## Volume per atom of NaCl (rock salt) as a function of share of Cl replaced by F

The search determines the share of Cl replaced by F at which the volume per atom of NaCl (rock salt) reaches 21.8 Å³ to within 0.5 Å³, using PBE+D3(BJ) calculations in GPAW. The runs are restricted to 0, 25, 50, 75 and 100 %.

Initially, at 50 %, the value is 17.7 Å³. The value is too low, and one run does not show which way to go, so 25 % is tried next: 19.8 Å³. By a straight line through the two latest runs, the target lies at about 1 %, so 0 % is next, giving 21.7 Å³. As this lies within the tolerance, no further runs are needed. The search took three runs.